### A search for a given electron affinity among sheets that contain tungsten

The goal is an electron affinity of 4.12 eV, within 0.06 eV. There are 9 sheets that contain tungsten to choose from, and each is calculated with PBEsol in Quantum ESPRESSO only when needed.

The table below lists the mean nearest-neighbour distance of every candidate, taken from earlier calculations.

| candidate | mean nearest-neighbour distance (Å) |
|---|---|
| W2MoSe6 | 2.52 |
| W3MoSe8 | 2.52 |
| WO2 | 2.03 |
| WMoO4 | 2.02 |
| WMoS2O2 | 2.14 |
| WMoSe2S2 | 2.43 |
| W2MoO6 | 2.02 |
| WMoSeS3 | 2.41 |
| W2MoTe6 | 2.71 |

In earlier results for sheets that contain tungsten, crystals with a larger mean nearest-neighbour distance mostly show a smaller electron affinity. That is the rule used here to select candidates.

1. The first candidate is WMoSe2S2, with an electron affinity of 3.81 eV.
2. That is too low, so the next candidate should have a smaller mean nearest-neighbour distance: WMoSeS3, with 2.41 Å. It gives 3.86 eV.
3. Since the result is too low, we pick a crystal with a smaller mean nearest-neighbour distance, namely WMoS2O2 (2.14 Å), and get 4.25 eV.

After three runs, the search stops without a match. The results so far and the rule behind the search say that the wanted crystal should have a mean nearest-neighbour distance between 2.14 Å and 2.41 Å. None of the untried candidates falls in that range. The closest result was that of WMoS2O2, with 4.25 eV.